Which of 10 crystals that contain selenium has a formation energy of -0.84 eV/atom, within 0.02 eV/atom? We calculate the formation energy with PET-OMat-S+D3(BJ) in UPET 0.3.1, one candidate at a time.

The following table lists the candidates together with their known mean atomic mass.

```
candidate   structure  mean atomic mass (u)
GaBiTe2Se         R3m                   123
Zn2TeSe            Pm                    84
LaAgTeSe          R3m                   113
MoTeSe          P-6m2                   101
Cd3Te2Se         P31m                   112
Cu2ZnSnSe4        I-4                    78
InSe              R3m                    97
InSbTeSe2         R3m                   104
Al4SeS3          P3m1                    35
Hg5Te3Se2          C2                   154
```

Among crystals that contain selenium, a higher mean atomic mass has mostly gone with a higher formation energy in earlier results. This guides which candidate to try next. We start with Cd3Te2Se, which gives -0.41 eV/atom. Since the result is above the target, the next candidate should have a lower mean atomic mass. We choose Cu2ZnSnSe4 (78 u), which gives -0.34 eV/atom. Cu2ZnSnSe4 does not follow the rule of thumb, since its result lies further from the target. So the mean atomic mass is not all that counts, and the search continues. Since the result is above the target, the next candidate should have a lower mean atomic mass. We choose Al4SeS3 (35 u), which gives -0.84 eV/atom. This crystal meets the target within the tolerance, and no further candidates need to be checked.